For Sc2PbS4 (Pnma), the biaxial strain in the (001) plane is sought at which the volume per atom equals 22.43 Å³, with a tolerance of 0.05 Å³. The values are obtained from calculations with PET-MAD-S 1.6 in UPET 0.3.1. Calculations can be performed only at the following settings: -1.2, 0, +1.2 and +2.4 %.

The first run, at 0 %, gives 21.75 Å³.

It is known that stretching a crystal usually gives it more volume. As the value at this stage is too low, the search proceeds to +1.2 %, which gives 22.07 Å³.

Drawing a straight line through the two most recent runs gives an estimate of about +2.5 %. Of the available settings, +2.4 % lies nearest, and the run there gives 22.40 Å³.

This value lies within the tolerance, and the search concludes.